Which of 12 crystals of three elements has a density of 4.110 g/cm³, within 0.300 g/cm³? The density is calculated for one candidate at a time, with PBE+D4 in the unnamed plane-wave code.

The mean atomic mass is already known for every candidate:

| candidate | structure | mean atomic mass (u) |
|---|---|---|
| Pd3PbC | Pm-3m | 107.7 |
| Sr2SO | P4/mmm | 55.8 |
| Lu2BiN2 | I4/mmm | 117.4 |
| Sr3SnO | Pm-3m | 79.5 |
| BaTiO3 | cubic perovskite | 46.6 |
| CsSnI3 | cubic perovskite | 126.5 |
| Lu2AlSb2 | Immm | 124.1 |
| CsPbCl3 | cubic perovskite | 89.3 |
| Ca3AsP | Pm-3m | 45.2 |
| K4HgGe2 | R-3m | 71.7 |
| KTaO3 | cubic perovskite | 53.6 |
| KMgF3 | cubic perovskite | 24.1 |

For crystals of three elements, earlier results link mean atomic mass and density. A higher mean atomic mass mostly means a higher density. The next candidate is chosen on that basis.

1. First: Ca3AsP. Result: 2.540 g/cm³.
2. That is too low. Next comes a crystal with a higher mean atomic mass: Sr2SO, at 55.8 u. It gives 4.071 g/cm³.

This is the crystal that was looked for. The search ends here.